Finding the shear strain between [1-100] and [0001] that gives HfNb2CN2 (P3m1) a target mean nearest-neighbour distance

The target here is a mean nearest-neighbour distance of 2.1636 Å for HfNb2CN2 (P3m1), accepted within 0.0040 Å. Runs at different values of the shear strain between [1-100] and [0001] are calculated with MACE-MPA-0 in MACE until one meets it. Only the settings 0, +2.25, +4.5 and +6.75 % can be computed.

The search starts at 0 %, where the result is 2.2333 Å. With the first run at the edge of the available settings already too high, the search can only continue in one direction. It proceeds to +4.5 %, where the result is 2.1873 Å. The last two results define a straight line that reaches the target at about +6.8 %. Since the closest setting available is +6.75 %, the next run uses it and gives 2.1626 Å. This result is within the tolerance, so the search ends here.